Tuning the ionisation energy of Zn2SeS (P3m1) through the thickness of a film with (11-20) faces

It is to be determined at which thickness of a film with (11-20) faces an ionisation energy of 6.027 eV ± 0.006 eV is obtained for Zn2SeS (P3m1). PBE calculations are run in the unnamed code for this. No settings other than 4, 5.9, 7.9 and 9.9 Å are accessible for the runs.

The first run is made at 7.9 Å, and 5.976 eV is obtained.
This lies below the target. To see which way to go, a second run is made at 5.9 Å, which gives 6.000 eV.
The last step went the right way but not far enough, so 4 Å is tried next. It gives 6.028 eV.
This result is accepted, as it falls within the tolerance of the target. The search required three runs.